Question: which of 12 films with (001) faces that contain sulfur reaches a work function of 2.473 eV, within 0.060 eV? Candidates are taken one by one and calculated with PBEsol in VASP 6.6.1. The table below collects the mean nearest-neighbour distance for every candidate, as found in earlier calculations.

\begin{tabular}{lrrr}
\hline
candidate & crystal structure & film & mean nearest-neighbour distance (Å) \\
\hline
RuSbS(001) & P2\_1/c & 11.5 Å & 2.37 \\
PtSnS(001) & P2\_13 & 12.2 Å & 2.44 \\
GaMo4S8(001) & F-43m & 9.7 Å & 2.31 \\
NbPS(001) & Immm & 6.0 Å & 2.42 \\
YS(001) & – & 11 Å, Y at the surface & 2.69 \\
ReTeS(001) & F-43m & 10.0 Å & 2.45 \\
Hf3S4(001) & C2/m & 5.6 Å & 2.53 \\
V4GaS8(001) & F-43m & 9.6 Å & 2.26 \\
NiS2(001) & Pa-3 & 11.0 Å & 2.15 \\
Re2Te3S(001) & – & 13 Å, S at the surface & 2.51 \\
PtS2(001) & Pnnm & 9.2 Å & 2.25 \\
Mn3Ni2S5(001) & – & 12 Å, Ni at the surface & 2.27 \\
\hline
\end{tabular}

To choose among the candidates, we use what earlier results show for films with (001) faces that contain sulfur: a larger mean nearest-neighbour distance mostly comes with a smaller work function. The search begins with ReTeS(001), whose work function is 4.674 eV. That is above the target, so the next candidate has a larger mean nearest-neighbour distance: Hf3S4(001), at 2.53 Å. It gives 3.699 eV. A straight line through the last two results puts the target at a mean nearest-neighbour distance of about 2.63 Å. Of the crystals left, YS(001) comes nearest, at 2.69 Å, and gives 2.459 eV. So this crystal meets the target 2.473 eV, and no further candidates need to be checked.